Finding the biaxial strain in the (001) plane that gives CdPbTe2 (C2/m) a target mean nearest-neighbour distance

We want to find the biaxial strain in the (001) plane at which CdPbTe2 (C2/m) has a mean nearest-neighbour distance of 3.124 Å, to within 0.001 Å, using PBE in SIESTA. Only the settings -1.5, -1, -0.5 and 0 % are available for runs, so the search is limited to these.

The search begins at 0 %, where the value is 3.134 Å. Our current value is too high. Physics points the way here: stretching a crystal usually moves its atoms apart. Following that, we moved to -1 % and obtained 3.116 Å. From a straight line through the previous two points, the target should lie at roughly -0.56 %. Running at the nearest setting, -0.5 %, gives 3.124 Å. With that, the result sits within the tolerance of the target, and the search closes after three runs.

Below, each run mentioned in the text appears once, in the same order as it was made.

```
strain (%)  mean nearest-neighbour distance (Å)
0                                         3.134
-1                                        3.116
-0.5                                      3.124
```